The aim is to find the pressure at which the lattice parameter a of NaLiMn4S8 (F-43m) reaches 9.695 Å, to within 0.030 Å. This is answered with MACE-MPA-0 calculations in MACE. Only the settings 0, 5, 10 and 15 GPa are available for these runs.

The search begins at 5 GPa, where the value is 9.849 Å.
It is known that pressure usually shortens the lattice parameters. With the present value too high, the search therefore moves to 15 GPa, which returns 9.533 Å.
Fitting a straight line to the last two results puts the target at roughly 9.9 GPa. The closest setting that can be used is 10 GPa, and it gives 9.676 Å.
With this the target of 9.695 Å is met to within tolerance, and no further runs are needed.